The aim of this search is to find the pressure at which the lattice parameter c of Y2GaInO6 (R3) reaches 14.596 Å, within 0.030 Å. Each setting is checked by a calculation with LAK in VASP. Runs are possible only at the following settings: 0, 4, 8, 12 and 16 GPa.

The search begins at 0 GPa, where the calculation gives 14.757 Å. It is known that pressure usually shortens the lattice parameters. With the value so far too high, the workflow continues on the side this indicates and calculates 4 GPa, which yields 14.589 Å. With this, the target of 14.596 Å is met within the tolerance, and no further runs are needed.